For Bi4PClO4 (C2/m), I determine with PBE calculations in Quantum ESPRESSO 7.5 the biaxial strain in the (001) plane at which the band gap comes to 0.31 eV within 0.01 eV. I could only run calculations at -3, -2, -1 and 0 %, so the answer is restricted to these settings.

I start at 0 % and obtain 0.46 eV. My first result, obtained at one limit of the settings, exceeded the target. With only one direction left to explore, I ran -2 % next and obtained 0.37 eV. From a linear estimate based on the last two runs, I expect the target near -3.3 %. I run the closest available setting, -3 %, and obtain 0.31 eV. This matches the target of 0.31 eV within the tolerance, so I stopped the search after three runs.